The aim is to find the strain along [001] under uniaxial stress at which Cu9Ag3Sn4 (Pm) has a volume per atom of 16.11 Å³ (tolerance 0.01 Å³). Calculations were run with PBE in VASP 6.6.1. The available settings are limited to 0, +1.5, +3 and +4.5 %.

At 0 %, the starting point, the result is 15.89 Å³. The current value is too low, and stretching a crystal usually gives it more volume. The search therefore continued with +1.5 %, which produced 15.97 Å³. The last two runs, joined by a straight line, point to about +4.1 %. Taking the nearest available setting, +4.5 %, gives 16.11 Å³. The result at +4.5 %, 16.11 Å³, is within tolerance. In total, three runs were needed.